**A target minimum direct gap sought across crystals that contain phosphorus**

Out of 12 crystals that contain phosphorus, the search looks for one with a minimum direct gap of 2.41 eV ± 0.10 eV. Each candidate is calculated in turn with HSE06@PBE in GPAW 26.7.0. The geometries used here were obtained from an earlier relaxation with PBE.

The mean atomic mass, known for all candidates, is given in the table below.

| candidate | mean atomic mass (u) |
|---|---|
| Al2GaInP4 (Cm) | 45.3 |
| AlGa3As2P2 (Cm) | 56.0 |
| Al5GaP6 (Cm) | 32.5 |
| LaZnPO (P4/nmm) | 62.8 |
| Y4PClO4 (C2/m) | 48.6 |
| Li2MgPbP2O8 (P-3) | 31.1 |
| GaInP2 (Cm) | 61.6 |
| OsSbP (Pmn2_1) | 114.3 |
| Ba3ZnP2Te (P4/mmm) | 95.3 |
| Ga2PCl (Pmn2_1) | 51.5 |
| Ga4As3P (Amm2) | 66.8 |
| AsPO5 (Cc) | 26.6 |

In earlier results for crystals that contain phosphorus, the minimum direct gap was mostly smaller when the mean atomic mass was higher. This tendency is used to select among the candidates.

Calculated first, OsSbP has a minimum direct gap of 1.54 eV.

Too low, so the search moves to a lower mean atomic mass. Ga4As3P, with 66.8 u, gives 1.20 eV.

Contrary to the tendency assumed, Ga4As3P gives a result further from the target. Other factors besides the mean atomic mass evidently play a part. Since the result is below target, Y4PClO4 is chosen for its lower mean atomic mass of 48.6 u. It gives 1.53 eV.

Since the result is below target, Al5GaP6 is chosen for its lower mean atomic mass of 32.5 u. It gives 2.80 eV.

The value is above the target. Next comes a crystal with a higher mean atomic mass: Al2GaInP4, at 45.3 u. Its result is 2.35 eV.

The result is close enough to 2.41 eV, so this is the crystal that was looked for. The search took five runs.